Picking a crystal from crystals that contain calcium by its minimum direct gap

One of 9 crystals that contain calcium is wanted with a minimum direct gap of 4.560 eV, within 0.100 eV. Candidates are calculated one at a time with TASK, using GPAW 26.7.0. Before these calculations, the crystal structures had been relaxed with a different method, PBE. The mean atomic mass of all candidates is already available and is shown below.

| candidate | mean atomic mass (u) |
|---|---|
| CaSn2PbO6 (P4/mmm) | 58.1 |
| CaWO4 (I4_1/a) | 48.0 |
| CaZrHfPbO6 (F-43m) | 61.3 |
| CaF2 (fluorite) | 26.0 |
| CaIn2As2 (P6_3/mmc) | 83.9 |
| CaS (P6_3/mmc) | 36.1 |
| Ca2SeS (P-6m2) | 47.8 |
| CaHgSnSe3 (P-6) | 99.4 |
| CaZrTiPbO6 (F-43m) | 48.2 |

For crystals that contain calcium, previous calculations show that those with a higher mean atomic mass usually have a smaller minimum direct gap, and the search makes use of this trend.

To start with, CaSn2PbO6 is calculated and gives 3.721 eV.

The value lies below the target. A lower mean atomic mass is needed, and CaZrTiPbO6, with 48.2 u, gives 3.409 eV.

The result for CaZrTiPbO6 moved away from the target, against the rule of thumb, so the mean atomic mass is evidently not all that counts. The search goes on. Being too low, the result points towards a lower mean atomic mass, so CaS is tried next. Its mean atomic mass is 36.1 u, and it yields 4.758 eV.

Since the value is above the target, the search moves to a crystal with a higher mean atomic mass, namely Ca2SeS (47.8 u), which gives 4.641 eV.

That falls inside the tolerance, so this is the crystal the search set out to find.